**Which of the crystals of two elements has the wanted minimum optical phonon frequency**

Target: a minimum optical phonon frequency of 111 cm⁻¹, within 10 cm⁻¹. Candidates: 14 crystals of two elements. Each is calculated in turn with PET-MAD-S 1.6 in UPET 0.3.1. The table below gives the volume per atom of every candidate. These values come from earlier calculations.

| candidate | volume per atom (Å³) |
|---|---|
| ZnPb (WC type) | 24.43 |
| LuB2 (P6/mmm) | 11.03 |
| Si11Ge (P3m1) | 20.40 |
| TaW6 (I4/mmm) | 16.19 |
| Si11Sn (P3m1) | 21.27 |
| CaIn3 (Cu3Au type) | 25.55 |
| InN (wurtzite) | 15.54 |
| NaCd3 (Cu3Au type) | 22.72 |
| VMo3 (Immm) | 15.07 |
| PaIr3 (Cu3Au type) | 17.03 |
| Nb7V (I4/mmm) | 17.66 |
| TaNb3 (Fm-3m) | 18.22 |
| Cu2Ir (CdI2 type) | 12.67 |
| TiB2 (P6/mmm) | 8.54 |

For crystals of two elements, earlier results indicate that the minimum optical phonon frequency is mostly lower where the volume per atom is larger. The search uses this to decide which candidate to try.

The search starts with LuB2. The result is 335 cm⁻¹. The result is above the target. Si11Ge has a larger volume per atom (20.40 Å³) and is tried next. It gives 62 cm⁻¹. A linear estimate from the last two results gives a volume per atom of about 18.72 Å³. The nearest candidate left is TaNb3 (18.22 Å³). Result: 111 cm⁻¹. This crystal meets the target. Done.